This search looked for the number of layers that brought the energy above the bulk of MoSeS (P6_3mc) to 0.660 J/m², within 0.005 J/m², using PBE+D3(BJ) calculations in VASP. Runs were possible only at 1, 2, 3 and 5 layers.

A first run was made at 2 layers, giving 0.606 J/m². The value fell short of the target, and one run alone gave no direction. A run at 5 layers followed and gave 0.659 J/m². Since this lay within the tolerance, the search was complete.